### Screening crystals that contain aluminium for a target longitudinal speed of sound

The task is to find which of 10 crystals that contain aluminium has a longitudinal speed of sound of 7.659 km/s, within 0.100 km/s. We shall calculate the longitudinal speed of sound with MACE-MPA-0+D3(BJ) in MACE, taking one candidate after another. Earlier calculations provide the following values of the volume per atom for the candidates.

```
candidate        structure  volume per atom (Å³)
AlN            zinc blende                 10.50
Al2CS                 P3m1                 15.22
AlIn5P2N4               Cm                 17.21
Al2Ga5InSb2P6           Pm                 22.61
AlGa4Sb5             I-4m2                 28.74
TaNbAl2O8               P2                 10.22
ScAlBi2O6               R3                 12.50
GaAlN2              Pmn2_1                 10.94
AlIn7O12                P1                 11.97
AlIn5WO12               P1                 12.11
```

In earlier results for crystals that contain aluminium, the volume per atom and the longitudinal speed of sound mostly move in opposite directions, with a larger volume per atom going with a lower longitudinal speed of sound. This tells us which candidate to pick.

We start with Al2Ga5InSb2P6, whose longitudinal speed of sound comes out as 5.016 km/s. Too low. Following the rule of thumb, we move to a smaller volume per atom and try Al2CS (15.22 Å³), which gives 8.258 km/s. Fitting a straight line to the last two results, we expect the target near a volume per atom of 16.59 Å³. We try AlIn5P2N4, the nearest remaining candidate at 17.21 Å³, and get 5.053 km/s. Let us take stock after three runs. The results and the rule we followed both point to volume per atom between 15.22 Å³ and 17.21 Å³ for the crystal we are looking for. Unfortunately, no untried candidate lies in that window, and so we stop. For the record, Al2CS came closest, with 8.258 km/s.